Finding among crystals of four elements a crystal with a target effective electron mass

We searched among 10 crystals of four elements for one with an effective electron mass of 0.152 mₑ, within 0.020 mₑ, calculating the effective electron mass of one candidate at a time with GLLB-SC in GPAW 26.7.0. We took the crystal structures as previously relaxed with PBEsol. The table below lists the minimum direct gap of each candidate, taken from earlier calculations.

```
candidate   structure  minimum direct gap (eV)
LiCNO             R3m                     8.19
MgZnSnO4         Imma                     3.76
Cd3HgSeS3          Pm                     1.31
SiGe5Sn3C9       P31m                     2.66
CdHgSnS4          I-4                     2.09
BaCuSF         P4/nmm                     3.14
ZnCd2SeS2        P3m1                     1.65
ZrSnPb2O6        P4mm                     4.66
CaZrAl2O6         R32                     6.51
Al3GaSb3As         Cm                     1.05
```

For crystals of four elements, earlier results indicated that a larger minimum direct gap mostly went with a larger effective electron mass. We used this to choose among the candidates.

Starting with Cd3HgSeS3, we found an effective electron mass of 0.115 mₑ. The last value fell short of the target, so ZnCd2SeS2, with its larger minimum direct gap of 1.65 eV, was calculated next, giving 0.154 mₑ. This crystal fell within the tolerance, so the search was complete after two runs.